We have 10 crystals of space group Pmmm and want one with a maximum zone-centre phonon frequency without LO shift of 205 cm⁻¹, give or take 3 cm⁻¹. The maximum zone-centre phonon frequency without LO shift is obtained from EAM calculations in LAMMPS, for one candidate after another. The volume per atom of each candidate is known from earlier calculations and is listed below.

| candidate | volume per atom (Å³) |
|---|---|
| Fe2CoPd | 12.458 |
| Fe2CoNi4Pd | 11.683 |
| FeCoAuPd | 13.657 |
| CoAg3 | 15.646 |
| Fe5Co6Pt | 11.374 |
| CuPd3 | 14.130 |
| Co2NiPt | 11.772 |
| TaW2Mo | 16.276 |
| Al5Cu | 15.904 |
| Fe2CoNi2Pt3 | 12.219 |

For crystals of space group Pmmm, previous results suggest that the maximum zone-centre phonon frequency without LO shift is mostly lower where the volume per atom is larger. The choice is guided by this.

The search begins with Fe2CoNi2Pt3, which gives 265 cm⁻¹. The result lies above the target. We therefore move to CoAg3, with a larger volume per atom of 15.646 Å³, and obtain 205 cm⁻¹. The result for CoAg3, 205 cm⁻¹, lies within the tolerance, so we stop here.